Using PBE in VASP 6.6.1, we look for the pressure that brings the volume per atom of TiPbSO2 (P4mm) to 17.26 Å³, allowing a tolerance of 0.20 Å³. It should be kept in mind that the calculations were restricted to 0, 5, 10 and 20 GPa.

We begin at 10 GPa, where the calculation yields 15.30 Å³. The current value is too low, and the physics offers a clear guide here: pressure lowers the volume per atom. Following this, the search turns to 0 GPa, where the value is 17.16 Å³. This meets the target of 17.26 Å³ within the tolerance, which concludes the search after two runs.